Adjusting biaxial strain in the (0001) plane to reach a target density in Si3Ge4Sn2C (R3m)

The question is at which biaxial strain in the (0001) plane the density of Si3Ge4Sn2C (R3m) reaches 4.414 g/cm³, within 0.020 g/cm³. Calculations with PBE in SIESTA are used to answer it. No settings other than -1.5, 0, +1.5 and +3 % could be computed in this series.

A first calculation was made at +1.5 %. It gave 4.451 g/cm³.

Given that stretching a crystal usually lowers its density, a value that is too high indicates on which side the next setting should lie. Accordingly, +3 % was chosen and gave 4.346 g/cm³.

No available setting gives a result within the tolerance. The two settings on either side of the target of 4.414 g/cm³ are +1.5 % and +3 %, and the closer of them is +1.5 %, which gave 4.451 g/cm³. Linear interpolation between their results indicates a setting of about +2.0 %.